The question is which pressure brings the change in volume per atom of MoN2 (P6_3/mmc) to -4.04 %, with a tolerance of 0.20 %. It is answered with PBEsol calculations in VASP 6.6.1. Results can be obtained for 5, 10, 15 and 20 GPa, and for no setting in between or beyond.

A first run at 20 GPa yields -5.10 %. Starting from an extreme setting gave a value that is too low. That leaves settings on one side only, and the next run, with 10 GPa, gives -2.72 %.

A straight line through the last two runs reaches the target at about 15.5 GPa. The nearest available setting is 15 GPa, which gives -3.94 %. This is within the tolerance, and the search ends here.

The table below lists all runs described above in the order they were performed.

```json
[
  {"pressure (GPa)": 20, "change in volume (%)": -5.10},
  {"pressure (GPa)": 10, "change in volume (%)": -2.72},
  {"pressure (GPa)": 15, "change in volume (%)": -3.94}
]
```